### Screening crystals that contain germanium for a target density

Among 9 crystals that contain germanium, the aim is to find one with a density of 6.58 g/cm³, within 0.10 g/cm³. The density is calculated with rev-vdW-DF2 in VASP 6.6.1, one candidate at a time.

The mean atomic mass of each candidate needs no new calculation. It is given in the table below.

| candidate | mean atomic mass (u) |
|---|---|
| Ta5Ge3Sn3C5 (P3m1) | 96.18 |
| Zn3GeO4 (R3m) | 41.60 |
| In2Ge4O11 (P-1) | 40.95 |
| Ge3Sn5O8 (Cm) | 58.71 |
| In2GeBi2Se7 (P-3m1) | 106.09 |
| ZrGe2PbTe5 (P3m1) | 120.19 |
| CoPtSiGe (P4mm) | 88.68 |
| GeBi2P2I2 (R-3m) | 115.19 |
| GeSn3C2 (Imm2) | 75.46 |

The choice among candidates rests on a trend seen earlier for crystals that contain germanium. There, a higher density mostly accompanies a higher mean atomic mass.

1. For the first candidate, Zn3GeO4, the density is 5.49 g/cm³.
2. This result is too low. A crystal with a higher mean atomic mass is taken next. This is Ge3Sn5O8, with a mean atomic mass of 58.71 u, and it gives 5.78 g/cm³.
3. The last two results define a straight line that meets the target at a mean atomic mass near 105.91 u. The candidate In2GeBi2Se7, with 106.09 u, comes closest. The calculation gives 6.64 g/cm³.

This crystal meets the target of 6.58 g/cm³ within the tolerance. Three runs were needed in total.